Screening crystals of space group R3m that contain silver for a target bulk modulus

Using EAM in LAMMPS, candidates from 10 crystals of space group R3m that contain silver are calculated one after another until one has a bulk modulus of 110.34 GPa, within 1.00 GPa.

Candidates and their volume per atom, known from earlier calculations:

```
candidate,volume per atom (Å³)
Al2CuAg2,15.964
Co2Cu2Ag,12.861
Al3NiAg,15.728
CoNi3Ag4,14.438
AlCu2Ag,14.613
Co2CuAg,13.095
Al2CoAg,15.329
Cu2AgPt,13.851
Al2CuAg,15.669
CoCu2Ag2,14.190
```

Guide for crystals of space group R3m that contain silver, from earlier results: a larger volume per atom mostly comes with a lower bulk modulus.

Calculated first, AlCu2Ag has a bulk modulus of 115.46 GPa.

That is too high, so a crystal with a larger volume per atom is next: Al2CoAg, at 15.329 Å³. It gives 114.41 GPa.

Above the target. A larger volume per atom is tried with Al2CuAg (15.669 Å³), which gives 109.87 GPa.

This crystal is the one looked for, found after three runs.